This study identifies, by calculation, the pressure required for the band gap of Ba2TiSnO6 (Fm-3m) to equal 3.488 eV within 0.010 eV. All runs use rSCAN as implemented in VASP. The crystal structures had previously been relaxed with PBEsol. No settings other than 0, 2, 4, 6 and 8 GPa were included in the calculations.

The first calculation, at 0 GPa, gives 3.364 eV. With the extreme setting yielding an insufficient value in the first run, the remaining candidates all lie on a single side. The subsequent calculation at 2 GPa returns 3.431 eV. A linear estimate based on the last two runs places the target near 3.7 GPa. The closest setting available is 4 GPa, which yields 3.487 eV. The target is reproduced within the tolerance, and the search terminates at this point.